The task is to pick from 11 crystals that contain zinc the one whose elastic constant C33 is 141.28 GPa, to within 9.00 GPa. Each candidate in turn is calculated with HSE06, using the unnamed plane-wave code.

We already know the mean nearest-neighbour distances from earlier calculations. They are:

```json
[
  {"candidate": "ZnS", "structure": "R3m", "mean nearest-neighbour distance (Å)": 2.3489},
  {"candidate": "Zn2SeO", "structure": "P-4m2", "mean nearest-neighbour distance (Å)": 2.1842},
  {"candidate": "Zn2SiSnO6", "structure": "R3", "mean nearest-neighbour distance (Å)": 1.8607},
  {"candidate": "LaZnSi", "structure": "P6_3/mmc", "mean nearest-neighbour distance (Å)": 2.7182},
  {"candidate": "Y3Zn2Au", "structure": "P4/mmm", "mean nearest-neighbour distance (Å)": 3.0887},
  {"candidate": "Y3Zn2Ag", "structure": "P4/mmm", "mean nearest-neighbour distance (Å)": 3.1105},
  {"candidate": "ZnO", "structure": "wurtzite", "mean nearest-neighbour distance (Å)": 1.9774},
  {"candidate": "MgZn3C4N8", "structure": "R-3m", "mean nearest-neighbour distance (Å)": 1.4631},
  {"candidate": "HfZn3Ga3", "structure": "R-3m", "mean nearest-neighbour distance (Å)": 2.7733},
  {"candidate": "ZnSe", "structure": "R3m", "mean nearest-neighbour distance (Å)": 2.4682},
  {"candidate": "ZnTe", "structure": "R3m", "mean nearest-neighbour distance (Å)": 2.6601}
]
```

In crystals that contain zinc, a larger mean nearest-neighbour distance tends to come with a lower elastic constant C33. Earlier results show this, and it steers the next pick. We start with ZnSe, which gives 118.05 GPa. The value is too low. Next comes ZnS, whose mean nearest-neighbour distance is smaller, at 2.3489 Å. It gives 141.67 GPa. So this crystal is the one. The search took two runs.